Finding the biaxial strain in the (001) plane that gives Ga2In6Se5S3 (Pm) a target density

We look for the biaxial strain in the (001) plane that brings the density of Ga2In6Se5S3 (Pm) to 5.25 g/cm³, with a tolerance of 0.01 g/cm³. Each run uses LDA in SIESTA. Only the settings -2.4, -1.6, -0.8 and 0 % are available for runs.

At 0 %, the first calculation yields 5.19 g/cm³. So far the result is too low. We know that stretching a crystal usually lowers its density. This tells us which side to search, and the next run uses -1.6 %, which gives 5.30 g/cm³. Drawing a straight line through the last two results puts the target near -0.87 %. The run at -0.8 %, the nearest setting, gives 5.25 g/cm³. The value is within the tolerance, and the search ends after three runs.